**GeSn (I-4m2): the biaxial strain in the (110) plane needed for a target in-plane stress**

Target: an in-plane stress of 1.06 GPa, within 0.10 GPa, for GeSn (I-4m2). Setting varied: biaxial strain in the (110) plane. Method: PET-OMAD-S in UPET 0.3.1. The accessible settings are limited to -1, -0.5, +0.5 and +1 %.

The search starts at −1 %, which gives −1.15 GPa.

The value so far is too low. Since more stretching needs more tensile stress, the next run uses +0.5 %, which gives 0.53 GPa.

Drawing a straight line through the last two points puts the target near +0.97 %. At +1 %, the nearest available setting, the value is 1.02 GPa.

The result lies close enough to 1.06 GPa, within the tolerance, and the search is complete.